## A target ionisation energy among films with (11-20) faces

An ionisation energy of 6.289 eV, to within 0.080 eV, is wanted from among 12 films with (11-20) faces. The ionisation energy is worked out in VASP with HSE06, one crystal at a time. Before these calculations, each structure was relaxed using PBEsol.

From earlier calculations, the candidates have the following values of band gap.

```
candidate,crystal structure,film,band gap (eV)
Al3Sb2As(11-20),P3m1,4.2 Å,2.2
BaHfN2(11-20),R3m,5.5 Å,1.0
In3As2P(11-20),P3m1,6.4 Å,1.0
Cd3TeSeS(11-20),P3m1,4.3 Å,2.9
GaSb(11-20),wurtzite,8.6 Å,1.5
K3Ca3Se2C3O7F3(11-20),–,"8 Å, Se at the surface",3.7
CsRbSnF6(11-20),P3m1,9.3 Å,7.3
Si3Ge2Sn(11-20),P3m1,"6.0 Å, H-capped",2.1
ScInPN(11-20),R3m,7.5 Å,2.0
Na3I2Br(11-20),P-6m2,4.3 Å,5.1
Mg2Zn2TeSe3(11-20),–,"8 Å, Te at the surface",3.2
MgZnSe2(11-20),P3m1,6.1 Å,3.5
```

Among films with (11-20) faces, a larger band gap has mostly gone with a higher ionisation energy in earlier results. The search uses this as a guide, within films with (11-20) faces. Starting with ScInPN(11-20), the result is 5.283 eV. Too low. The next candidate should have a larger band gap, so Mg2Zn2TeSe3(11-20) (3.2 eV) is tried. It gives 6.389 eV. Linear estimate from the last two results: a band gap of about 3.1 eV. The closest remaining candidate is Cd3TeSeS(11-20), at 2.9 eV. It gives 6.179 eV. Nothing suitable turned up in three runs. The guiding rule, applied to the results to date, places the band gap between 2.9 eV and 3.2 eV. No untested candidate lies in that interval. The closest value was that of Mg2Zn2TeSe3(11-20), at 6.389 eV.